In this example we had 15 crystals with the half-Heusler structure and wanted to find one with a lattice parameter a of 6.8459 Å, within 0.0500 Å. We calculated the lattice parameter a with PBE in GPAW, one candidate at a time.

To guide the search, we used the mean atomic mass, which was already known for all candidates. The table below gives it.

```
candidate  mean atomic mass (u)
LuCdSn                    135.4
GaCuSi                     53.8
TiNiGe                     59.7
TiFeP                      44.9
ScAuGe                    104.9
AlCoCu                     49.8
CePtBi                    181.4
LuNiSb                    118.5
MnAgSi                     63.6
YAlAu                     104.3
LaOF                       58.0
ZrCoP                      60.4
CoPtSi                     94.0
KNaO                       26.0
LiMgSn                     50.0
```

Our choice was guided by earlier results for crystals with the half-Heusler structure. In those, a higher mean atomic mass had mostly come with a larger lattice parameter a.

1. We started with LaOF. Its lattice parameter a was 5.7644 Å.
2. The result was below the target. We therefore picked LuCdSn, with a higher mean atomic mass of 135.4 u, and got 6.8700 Å.

Since this matched the target of 6.8459 Å closely enough, we had found the crystal we wanted.